At which biaxial strain in the (0001) plane does the volume per atom of Pt2Si3 (P6_3/mmc) reach 16.43 Å³, within 0.04 Å³? Calculations with PBE in VASP answer this. Calculations are available only at the following settings: -1.6, -0.8, 0, +0.8 and +1.6 %.

The search begins at 0 %, where the result is 16.24 Å³.

The value so far is too low. Since stretching a crystal usually gives it more volume, the next setting should lie on the side this indicates, so we try +0.8 %. It gives 16.43 Å³. With this, the target of 16.43 Å³ is met within the tolerance, and the search is complete.